This section locates, by PBEsol calculations in SIESTA 5.4.2, the share of Na replaced by Li for which the mean nearest-neighbour distance of NaRhO2 (R-3m) equals 2.1421 Å within 0.0030 Å. Calculations are available only at 0, 33.3, 66.7 and 100 %.

At 33.3 %, the first calculation yields 2.1170 Å. Since the result falls short of the target and the direction of change is not yet known, a second run follows at 0 %, yielding 2.1427 Å. The result meets the target of 2.1421 Å within the tolerance, ending the search after two runs.